Setting the electron affinity of MgCdCl4 (single layer) through the choice of biaxial strain in its plane

At which biaxial strain in its plane does the electron affinity of MgCdCl4 (single layer) reach 3.226 eV, within 0.008 eV? HSE06@PBE calculations in GPAW 26.7.0 answer this. Geometries come from an earlier relaxation with PBEsol. Only -0.75, 0, +0.75 and +1.5 % are available as settings for the runs.

The first run, at 0 %, gives 3.118 eV. The value falls short of the target. To find the direction, a second run is made at +0.75 %. It gives 3.170 eV. The linear estimate from the last two runs is about +1.56 %, so the next run is at +1.5 %, the closest available setting: 3.224 eV. The result is close enough to 3.226 eV, and the search ends here.